### Finding a crystal with a wanted product of resistivity and mean free path among elemental crystals

In this example, the question is which of 8 elemental crystals has a product of resistivity and mean free path of 3.518 ×10⁻¹⁶ Ω m², within 0.200 ×10⁻¹⁶ Ω m². We calculate the product of resistivity and mean free path for one candidate at a time, using LAK in VASP 6.6.1. From earlier calculations we already know the Fermi velocity of each candidate. The table lists them.

```
candidate      mean Fermi velocity (×10⁵ m/s)
Sn (I4_1/amd)                          12.759
Ir (hcp)                                5.317
Re (fcc)                                7.782
K (bcc)                                 9.145
Ru (fcc)                                6.712
Cr (bcc)                                5.500
Al (fcc)                               15.636
Mo (bcc)                                8.227
```

For elemental crystals, earlier results show a common pattern: when the Fermi velocity is higher, the product of resistivity and mean free path is mostly larger as well. Let's use that to pick candidates.

First on the list is Mo, which gives a product of resistivity and mean free path of 6.878 ×10⁻¹⁶ Ω m². That is too high, so next is a crystal with a lower Fermi velocity: Ru, at 6.712 ×10⁵ m/s. It gives 3.597 ×10⁻¹⁶ Ω m². That value is close enough to the target of 3.518 ×10⁻¹⁶ Ω m², and this crystal is the one the search was after. It took two runs.